### Finding the biaxial strain in the (0001) plane that gives Sc2InN3 (P-3m1) a chosen volume per atom

At which biaxial strain in the (0001) plane does the volume per atom of Sc2InN3 (P-3m1) reach 12.01 Å³, to within 0.02 Å³? Calculations with SevenNet-0 in SevenNet 0.13.0 answer this. Runs are possible only at -0.8, 0, +0.8 and +1.6 %.

At 0 %, the first calculation gives 11.88 Å³. The value so far is too low. Since stretching a crystal usually gives it more volume, the next setting is +0.8 %, on the side this points to. It gives 12.00 Å³. That meets the target of 12.01 Å³ within the tolerance, so no further runs are needed.